Task: find the pressure at which Al2InSb3 (P3m1) has a lattice parameter a of 4.354 Å ± 0.005 Å, using MACE-MPA-0+D3(BJ) in MACE. No setting other than 0, 1.5, 3 and 4.5 GPa can be run.

Starting point: 0 GPa, giving 4.426 Å. So far the result is too high, and pressure usually shortens the lattice parameters. The search therefore moves to 3 GPa and obtains 4.351 Å. That meets the target 4.354 Å within the tolerance. Search complete after two runs. Between the runs, interpolation gives about 2.88 GPa for a value of exactly 4.354 Å.